Among 15 crystals that contain arsenic, the one with a band gap of 0.93 eV, within 0.10 eV, is sought. The band gap is calculated with HSE06@PBE in GPAW for one candidate at a time. These calculations were performed on structures that had already been relaxed at the PBE+D3(BJ) level.

Known values of the mean atomic mass for the candidates are collected in the table below.

```
candidate     structure  mean atomic mass (u)
Nb2SbAsO8            Pm                 42.54
AsPS3            P2_1/c                 40.42
SnPbAsP             R3m                107.95
SbAsI6               R3                119.76
GePbAsP             R3m                 96.43
BiAsN2F2           C2/c                 58.32
SbAsS2I2         P2_1/m                 85.77
SiPbAsP             R3m                 85.30
Si2AsP               Cm                 40.52
Bi2SbAsTe5Se         Pm                133.16
Al2B4AsN5          Amm2                 20.18
As2S3               P-1                 49.20
As2Te3             C2/m                106.53
Si3Ge3As2P4          Cm                 47.99
As3PH16F4            Cm                 14.49
```

Candidates are selected using a trend found in earlier results for crystals that contain arsenic: those with a higher mean atomic mass mostly have a smaller band gap.

The first candidate is BiAsN2F2, for which a band gap of 3.13 eV is obtained.

The last result exceeds the target. A candidate with a higher mean atomic mass is therefore calculated: SnPbAsP (107.95 u), which yields 0.84 eV.

The search ends here, since this crystal reaches the target of 0.93 eV within the tolerance after two runs.